# A worked example: strain along [0001] under uniaxial stress and the mean nearest-neighbour distance of Ce2HfO6 (P-3m1)

Here we search for one setting. What strain along [0001] under uniaxial stress brings the mean nearest-neighbour distance of Ce2HfO6 (P-3m1) to 2.2239 Å? We accept any result within 0.0007 Å. The runs use VASP 6.6.1 with r2SCAN. Runs are possible at -3, -2, -1 and 0 %, and at no other setting.

We begin with a run at 0 %. It returns 2.2380 Å.

So far the value is too high. Since stretching a crystal usually moves its atoms apart, the search moves to −1 %. That run gives 2.2342 Å.

Fit a straight line to the last two points. The target falls at roughly −3.7 %. So we run at −3 %, the nearest setting. We get 2.2239 Å.

That meets the tolerance. No further runs are needed.